Finding a target density among crystals of space group Pm-3m

We search 14 crystals of space group Pm-3m for a density of 3.314 g/cm³ within 0.300 g/cm³, running PBEsol in VASP 6.6.1 on one candidate after another. The following table gives the mean atomic mass of every candidate.

| candidate | mean atomic mass (u) |
|---|---|
| Nb4N | 77.1 |
| K4H3Br | 29.9 |
| BaSr3Te4 | 113.8 |
| RbK3I4 | 88.8 |
| K3NaBr4 | 57.5 |
| La3MgO | 91.4 |
| RbK3H4 | 25.8 |
| Lu3GaN4 | 81.3 |
| K3NaCl4 | 35.3 |
| CaPb3Te4 | 146.5 |
| Ca4SeO3 | 35.9 |
| K3NaF4 | 27.0 |
| ZnCu3O4 | 40.0 |
| LaY3N4 | 57.7 |

Within crystals of space group Pm-3m, a higher mean atomic mass mostly means a higher density, as earlier results show. This trend steers the selection.

The first calculation, for LaY3N4, returns a density of 6.262 g/cm³.

That is too high, so the next candidate has a lower mean atomic mass: RbK3H4, at 25.8 u. It gives 1.857 g/cm³.

Fitting a straight line to the last two points gives a mean atomic mass of roughly 36.4 u. Of the remaining crystals, Ca4SeO3 comes closest at 35.9 u. It yields 3.480 g/cm³.

That result matches the target within the tolerance, and this crystal is the one the search looks for.